Here we search for the biaxial strain in the (100) plane that brings the minimum direct gap of LaYV2O8 (I-4) to 2.866 eV, to within 0.005 eV. Each trial is a calculation with AM05 in VASP. It is important to know that the atomic positions and cell shapes came from an earlier relaxation with r2SCAN. Only -3, -2, -1 and 0 % are available as settings for the runs, and any answer must be chosen from among them.

To get started, we calculate at -3 % and obtain 2.822 eV. Since the first run sat at the edge of the available settings and its value was too low, all remaining candidates lie on one side. Of these, -2 % comes next, and it gives 2.866 eV. This is close enough to 2.866 eV to count as a match, so no further runs are needed. In total we made two runs.